Calculations with PBEsol+D3(BJ) in GPAW are used to find at which thickness of a film with (10-10) faces the electron affinity of AlN (P6_3/mmc) comes to 2.73 eV, within 0.01 eV. The crystal structures had been relaxed with r2SCAN before these calculations. Runs could be performed at 8.6, 11.4, 14.3 and 17.2 Å and at no other settings.

A first calculation at 11.4 Å gives 2.79 eV. Since the value is too high and a single run gives no direction, a second one follows at 17.2 Å, yielding 2.71 eV. Since the results at 11.4 Å and 17.2 Å bracket the target, 14.3 Å, which lies between them, comes next and gives 2.73 eV. The result falls within the tolerance, which concluded the search.

All of the runs just described appear in the table below, arranged in the order they were performed.

| thickness (Å) | electron affinity (eV) |
|---|---|
| 11.4 | 2.79 |
| 17.2 | 2.71 |
| 14.3 | 2.73 |